Here's a search through 11 crystals of two elements for a Young's modulus of 140 GPa (tolerance 8 GPa). Each Young's modulus is a PBEsol calculation in the unnamed code, done one candidate at a time.

These are the volume per atom values from earlier calculations, one per candidate:

| candidate | structure | volume per atom (Å³) |
|---|---|---|
| AlPt7 | Fm-3m | 14.83 |
| CdO | wurtzite | 16.09 |
| ThIr2 | cubic Laves | 18.42 |
| NaHg2 | P6/mmm | 23.21 |
| LaAs | rock salt | 28.51 |
| NiO | R-3m | 8.74 |
| ZrSe | NiAs type | 19.27 |
| La2Sb | I4/mmm | 31.32 |
| WO2 | rutile | 10.93 |
| Ga2Ru | P4/mmm | 16.56 |
| ThN | rock salt | 16.82 |

Among crystals of two elements, the earlier data show volume per atom and Young's modulus mostly moving in opposite directions: a larger volume per atom usually means a lower Young's modulus. The choice of candidates follows that.

The first candidate is ThN, and its Young's modulus comes out at 235 GPa.

Too high. Moving to a larger volume per atom, the next candidate is NaHg2 (23.21 Å³), which gives 38 GPa.

Going by a straight line through the last two results, the target sits at roughly 19.90 Å³ in volume per atom. Next is ZrSe (19.27 Å³), the closest match left, at 199 GPa.

After three runs, I have to report that the search came up empty. The results and the search rule both point to a volume per atom somewhere between 19.27 Å³ and 23.21 Å³, and there's no untried candidate in that interval. ZrSe's value of 199 GPa was the nearest we got.